### Finding the biaxial strain in the (10-10) plane that gives BN (wurtzite) a target volume per atom

We look for the biaxial strain in the (10-10) plane at which BN (wurtzite) has a volume per atom of 5.513 Å³, within 0.020 Å³, using PBEsol calculations in Quantum ESPRESSO 7.5. Calculations are available only at the following settings: -3.6, -2.4, -1.2 and 0 %.

Starting at -1.2 %, the run gives 5.758 Å³. The value so far is too high. Since stretching a crystal usually gives it more volume, the next run moves to -2.4 %, which gives 5.634 Å³. The linear estimate from the last two runs is about -3.6 %. We take -3.6 %, the nearest setting available, and obtain 5.512 Å³. Here the result meets the tolerance, and the search ends.